## Search for the biaxial strain in the (001) plane that gives HfTiPb2O6 (Pmm2) a target volume per atom

At which biaxial strain in the (001) plane does HfTiPb2O6 (Pmm2) have a volume per atom of 13.589 Å³? A deviation of up to 0.020 Å³ is accepted. The search uses PBEsol calculations run in Quantum ESPRESSO 7.5. No runs can be made at settings other than 0, +0.8, +1.6 and +2.4 %.

The first setting is 0 %. It yields 13.380 Å³. The current value is too low. It is known that stretching a crystal usually gives it more volume. The next setting is chosen on that basis. The run uses +0.8 %. It gives 13.471 Å³. The last two results define a straight line. It meets the target near +1.84 %. The next run is at +1.6 %, the nearest available setting, and gives 13.586 Å³. The tolerance is met. The search concludes with three runs in total.